The task is to find a share of Hf replaced by Nb for HfC (rock salt). At that share of Hf replaced by Nb, the Grüneisen parameter should be 1.801, within 0.009. Calculations with PBEsol in VASP answer this. The settings at which a calculation may be performed are restricted to 0, 25, 50, 75 and 100 %.

The first result is 1.596. It comes from the run at 0 %. The first run used a setting at one end of the range. Its result was too low. Only settings on one side remain. The next run uses 25 %. It gives 1.772. The value moved toward the target. It did not reach it. A run at 50 %, further in the same direction, gives 1.796. This is within the tolerance. The search ends here.